We wanted to find the biaxial strain in the (010) plane at which Al3In3As4P2 (Cm) had a minimum direct gap of 1.19 eV, give or take 0.02 eV. For that we ran PBEsol+D3 in SIESTA. All the crystal structures had been relaxed beforehand with PBEsol, and those were the structures the calculations used. Only the settings -0.8, 0, +0.8 and +1.6 % are admissible for the calculations.

We started at 0 % and got 1.04 eV. Since the result was too low and one run said nothing about the direction, the next run went at +0.8 %. It came out at 0.89 eV.

The linear estimate from the last two runs put the target at about -0.80 %, so we went to -0.8 %, the nearest available setting. That gave 1.18 eV. That landed within the tolerance, which ended the search.